Screening crystals of space group P3m1 by Young's modulus

Among 11 crystals of space group P3m1, we look for one with a Young's modulus of 267.67 GPa, to within 9.00 GPa. Candidates are calculated one after another with PET-MAD-S 1.6 in UPET 0.3.1. The following table lists the mean nearest-neighbour distance of each candidate, known from earlier calculations.

```
candidate,mean nearest-neighbour distance (Å)
Hg3TeSeS,2.6504
ZrNbCN,2.2546
AlGa4In3As8,2.4856
Cd3TeSeS,2.6325
TiTa5Al2C4,2.2831
Zn3TeSeS,2.4279
CaZnCdSb2,2.8727
Ga2InBi3,2.7758
MgBeHg2Te4,2.6789
GaIn2BiP2,2.5180
ScTaInC,2.4232
```

For crystals of space group P3m1, earlier results indicate that the Young's modulus is mostly lower where the mean nearest-neighbour distance is larger. The choice of candidates follows this trend.

ZrNbCN is calculated first and gives 405.32 GPa.

To lower the result, GaIn2BiP2 is taken next, with a larger mean nearest-neighbour distance of 2.5180 Å. It gives 72.03 GPa.

From the last two results, a straight line places the target near a mean nearest-neighbour distance of 2.3634 Å. Nearest among those left: ScTaInC (2.4232 Å). Result: 164.50 GPa.

Fitting a straight line to the last two results gives a mean nearest-neighbour distance of roughly 2.3174 Å. Of those left, TiTa5Al2C4 (2.2831 Å) is nearest, and its value is 271.54 GPa.

The tolerance is met, and the search ends with this crystal.